Target band gap in crystals that contain lanthanum

Using rev-vdW-DF2 in VASP, the band gap is calculated for candidates from 10 crystals that contain lanthanum in turn until one lies within 0.200 eV of 2.577 eV. The crystal structures were relaxed with PBE before these calculations. Each candidate's mean atomic mass is known beforehand and is given in the table below.

| candidate | mean atomic mass (u) |
|---|---|
| RbKLa2Te4 (C2/m) | 114.10 |
| LaYO3 (P-3m1) | 55.16 |
| LaLuY2O6 (P3m1) | 58.77 |
| LaYAl2O6 (R32) | 37.78 |
| RbKLa2Se4 (C2/m) | 89.78 |
| La10Si3Ge3 (P-62m) | 105.70 |
| NaLaZr2O6 (I-42m) | 44.03 |
| NaLaHf2O6 (I-42m) | 61.49 |
| LaS (rock salt) | 85.48 |
| NaLaSn2O6 (I-42m) | 49.53 |

The candidates are crystals that contain lanthanum. For such crystals that contain lanthanum, earlier results link a higher mean atomic mass with a smaller band gap in most cases. The choice relies on this link.

NaLaSn2O6 is calculated first and gives 1.691 eV. Below target. Next is LaYAl2O6, chosen for its lower mean atomic mass (37.78 u), with the result 4.513 eV. On a linear estimate, the target corresponds to a mean atomic mass of about 45.84 u. Among the candidates not yet tried, NaLaZr2O6 is closest with 44.03 u. Its result is 3.663 eV. No remaining candidate has a mean atomic mass between 44.03 u and 49.53 u, which is where the results and the search rule place the wanted crystal. The search therefore ends without a match after three runs. Of the crystals computed, NaLaSn2O6 came closest, with 1.691 eV.